Selection of a crystal from crystals that contain antimony by its maximum zone-centre phonon frequency without LO shift

Which of 9 crystals that contain antimony has a maximum zone-centre phonon frequency without LO shift of 363.1 cm⁻¹, within 10.0 cm⁻¹? This was determined by calculating the maximum zone-centre phonon frequency without LO shift of one candidate at a time in VASP with r2SCAN+D3(BJ). From earlier calculations, volume per atom is available for every candidate and is given in the table below.

```
candidate   structure  volume per atom (Å³)
Al3GaSb2P2      P-4m2                 24.17
BiSb7             R3m                 31.41
Ga3SbAsP         Imm2                 23.43
SbP5               Cm                 21.46
BiSbTe3           R3m                 33.82
SnSb7             R3m                 30.21
Sb2O3           Fd-3m                 16.90
Al2SbAs         P-4m2                 25.72
Al3Sb2As        I-4m2                 26.83
```

Previous results on crystals that contain antimony were used as a guide. For these, a larger volume per atom has mostly been accompanied by a lower maximum zone-centre phonon frequency without LO shift. SnSb7 was calculated first and gives 149.2 cm⁻¹. Too low a value is obtained, so the search moves to a smaller volume per atom. Al3GaSb2P2, at 24.17 Å³, gives 410.4 cm⁻¹. From a straight line through the two most recent results, a volume per atom of about 25.26 Å³ is expected to meet the target. Al2SbAs, with 25.72 Å³, is nearest among those left and yields 370.9 cm⁻¹. This is therefore the crystal that was being looked for, with the target of 363.1 cm⁻¹ met within tolerance.